Which biaxial strain in the (100) plane puts the in-plane stress of TaSe5 (Cmcm) where we want it

To find the biaxial strain in the (100) plane that brings the in-plane stress of TaSe5 (Cmcm) to 0.565 GPa (within 0.060 GPa), I ran a series of rVV10 calculations with the unnamed code. The settings available are -1, -0.5, +0.5 and +1 %. No other values can be run.

I started at +0.5 %, which gives 0.294 GPa. At this point the result is too low. The physics helps here: more stretching needs more tensile stress. So +1 % is the sensible next step, and it returns 0.578 GPa. That meets the target within the tolerance, and the search ends here.